We want the density of MgAgSb (half-Heusler) to come to 6.7 g/cm³, give or take 0.1 g/cm³, and we look for the share of Ag replaced by Au that does this. Each run is a PBEsol calculation in ABINIT. Our choice is restricted to 0, 25, 50, 75 and 100 %, because these are the only settings at which a run can be done.

We start at 100 % and obtain 8.5 g/cm³. With the first run at one end of the range giving too high a value, the search can only continue toward the other end. The next step is 50 %, which yields 7.3 g/cm³. A straight line through the last two runs reaches the target at about 25 %. The nearest setting available is 25 %, and it gives 6.8 g/cm³. With this, we are within the tolerance of the target, and no further runs are needed.